Selecting among crystals of space group Fm-3m a crystal with a chosen density

Our question is which of 9 crystals of space group Fm-3m has a density equal to 9.698 g/cm³, within a tolerance of 0.300 g/cm³. We answer it by calculating one candidate at a time, with PET-OMat-S in UPET.

Before we begin, we collect the known values of mean atomic mass for all candidates in a table.

```
candidate,mean atomic mass (u)
Sr2VSbO6,44
Sr2FeMoSe6,80
Sr2CuWO6,52
AlFeBi2O6,60
SnPb3,185
AlAg3,88
Cu3Bi,100
Ca3In,59
ZrCrF6,32
```

For crystals of space group Fm-3m, earlier results suggest a simple rule: where the mean atomic mass is higher, the density is mostly higher as well. We let this rule guide the search.

For the first run we choose AlFeBi2O6, and obtain 8.996 g/cm³. We are below the target, so we look for a higher mean atomic mass. The choice falls on Sr2FeMoSe6, with 80 u, which gives 5.381 g/cm³. Contrary to the rule of thumb, Sr2FeMoSe6 moves the result away from the target. We should keep in mind that other factors besides the mean atomic mass play a part. We are below the target, so we look for a higher mean atomic mass. The choice falls on SnPb3, with 185 u, which gives 9.860 g/cm³. The value of 9.860 g/cm³ for SnPb3 lies within the tolerance, so no further candidates need to be calculated. The search took three runs.